At what pressure does the band gap of KYMgN2 (P-4m2) come to 1.190 eV, within 0.010 eV? To answer this, we ran calculations with PBEsol in Quantum ESPRESSO at a sequence of settings. The set of settings we were able to run comprises 0, 1, 2, 3 and 4 GPa and nothing else.

The search opened with a run at 0 GPa, which gave 1.108 eV.

Since the first result was too low and had come from a setting at the edge of the range, every remaining candidate lay on a single side of it. The search moved to 1 GPa, and this run gave 1.184 eV.

That is close enough to the target of 1.190 eV, and no further runs were needed.